# Finding the share of Sc replaced by Al that gives Sc2O3 (R-3c) a set Debye temperature

At which share of Sc replaced by Al does the Debye temperature of Sc2O3 (R-3c) come to 786.45 K, within 5.00 K? We find out with rigid-ion Morse in LAMMPS. The runs exist for 0, 25, 50, 75 and 100 %, and for no other settings.

We start at 25 %. The result is 769.04 K. The value is too low. One run does not show which way to go, so we try 50 %. It gives 795.93 K. Two neighbouring settings, 25 % and 50 %, enclose the target of 786.45 K. Still, both results miss the tolerance, and no setting lies between them. We take 50 % as the closest, at 795.93 K. The straight-line estimate for the target is about 41 %.